Runs with LDA in CP2K are used to find the pressure at which CaTe (rock salt) reaches a minimum direct gap of 2.25 eV. A deviation of up to 0.01 eV is accepted. Calculations are available only at 0, 2, 4, 6 and 8 GPa.

The starting point is 0 GPa. There the value is 2.47 eV. The first run used an extreme setting. Its value was too high. Only settings on one side remain. The next run uses 2 GPa. It gives 2.40 eV. The straight line through the last two points gives 6.3 GPa. The nearest possible setting is 6 GPa. There the value is 2.25 eV. The result matches the target of 2.25 eV within the tolerance. No further run is needed.

The runs described above are listed below in the order in which they were made.

```json
[
  {"pressure (GPa)": 0, "minimum direct gap (eV)": 2.47},
  {"pressure (GPa)": 2, "minimum direct gap (eV)": 2.40},
  {"pressure (GPa)": 6, "minimum direct gap (eV)": 2.25}
]
```